The aim is to find, among 10 crystals that contain carbon, one with a minimum direct gap of 1.3 eV, to within 0.1 eV. Candidates are calculated one after another with PBE, using Elk. Structural relaxation was done first, with r2SCAN, and the calculations here were run on the resulting structures.

We already have the mean atomic mass for all candidates, as listed here.

| candidate | mean atomic mass (u) |
|---|---|
| Be2C (antifluorite) | 10 |
| Cd4CCl4 (I4/mmm) | 67 |
| HfSiC2 (R3m) | 58 |
| SnC (zinc blende) | 65 |
| SiC (zinc blende) | 20 |
| HfC (zinc blende) | 95 |
| SiC (wurtzite) | 20 |
| TiC (zinc blende) | 30 |
| SiC (P6_3mc) | 20 |
| TiSiC2 (R3m) | 25 |

For crystals that contain carbon, earlier results suggest that mean atomic mass and minimum direct gap move in opposite directions: a higher mean atomic mass usually means a smaller minimum direct gap. This is how the candidates are chosen.

The first candidate is Be2C, with a minimum direct gap of 4.1 eV. Too high, so a higher mean atomic mass is wanted next. HfSiC2, with 58 u, gives 1.3 eV. So this crystal meets the target 1.3 eV, and no further candidates need to be checked.